### Searching among crystals of space group I-4 for a crystal with a chosen isotopically pure lattice thermal conductivity at 300 K

Target for this search: an isotopically pure lattice thermal conductivity at 300 K of 101.3 W/(m K), within 2.0 W/(m K), among 11 crystals of space group I-4. Candidates are calculated in turn with PET-MAD-S 1.6 in UPET 0.3.1.

Each candidate's Debye temperature, taken from earlier calculations, appears in the following table.

\begin{tabular}{lr}
\hline
candidate & elastic Debye temperature (K) \\
\hline
Al4GaAs5 & 367.75 \\
Al4GaP5 & 509.14 \\
YAl2InN4 & 508.42 \\
Tl2CuAgTe4 & 147.88 \\
HfGe2SnO8 & 501.40 \\
Al4GaN5 & 862.19 \\
ZrHfGe2O8 & 566.01 \\
LiAlGeO4 & 479.20 \\
Al2HgS4 & 285.17 \\
HgAl2Se4 & 228.14 \\
Al4GaSb5 & 261.79 \\
\hline
\end{tabular}

Among crystals of space group I-4, a higher Debye temperature has mostly gone with a higher isotopically pure lattice thermal conductivity at 300 K in earlier results, and the choice here follows this. For the first candidate, ZrHfGe2O8, the isotopically pure lattice thermal conductivity at 300 K comes out at 10.4 W/(m K). Too low. Next is Al4GaN5, whose Debye temperature of 862.19 K is higher, with a result of 101.7 W/(m K). Here the result is within the tolerance around the target 101.3 W/(m K), so this is the crystal sought.